**Finding the pressure that gives HfTi3Si4 (Pmmm) a wanted lattice parameter b**

Question: what pressure gives HfTi3Si4 (Pmmm) a lattice parameter b of 3.799 Å, within 0.002 Å? Runs at several settings with PBEsol in VASP 6.6.1 answer it. Possible runs are restricted to the settings 0, 2.5, 5 and 7.5 GPa.

A first calculation at 0 GPa gives 3.823 Å. Current value: too high. Because pressure usually shortens the lattice parameters, the search moves toward 5 GPa. Result: 3.799 Å. With this, the target 3.799 Å is met within the tolerance. The search is complete.